Using UPET 0.3.1 with PET-OMAD-S, candidates among 15 crystals that contain selenium are calculated one by one until one has a shear modulus of 8 GPa, within 2 GPa.

Listed here: volume per atom for every candidate, taken from earlier calculations.

| candidate | structure | volume per atom (Å³) |
|---|---|---|
| Cd2TeSe | P-4m2 | 31.103 |
| Zn2Cd2HgSeS4 | Cm | 23.104 |
| Rb6Te2Se | Immm | 47.104 |
| TiSn3Te2Se2S4 | C2/m | 25.121 |
| KLiSe | P4/nmm | 23.770 |
| Mg4ZnHgSe2S4 | Cm | 23.480 |
| ZnCd4Se4S | Cm | 26.115 |
| Li2YSbSe4 | P2/m | 22.353 |
| Cd5HgSeS5 | P3m1 | 25.386 |
| Mg4Te2SeS | Amm2 | 28.491 |
| Hf2Ge2SeS | P4mm | 17.627 |
| Tl3BiSe3 | R3m | 29.292 |
| GaCuSe2 | I-42d | 21.484 |
| Hg5Te3Se2 | R3m | 32.301 |
| RuSe2 | Pnnm | 17.922 |

Choice of candidate uses a trend from earlier results: among crystals that contain selenium, those with a larger volume per atom mostly have a lower shear modulus.

Starting with TiSn3Te2Se2S4, the shear modulus comes out at 17 GPa. To bring the value down, Mg4Te2SeS is chosen (volume per atom 28.491 Å³, larger). Result: 13 GPa. On a linear estimate, the required volume per atom is about 32.703 Å³. The nearest remaining crystal, Hg5Te3Se2 with 32.301 Å³, gives 12 GPa. Since the value is too high, a crystal with a larger volume per atom is chosen next. This is Rb6Te2Se, with 47.104 Å³, and it gives 7 GPa. Close enough to 8 GPa, so this crystal is the answer. Stopped after four runs.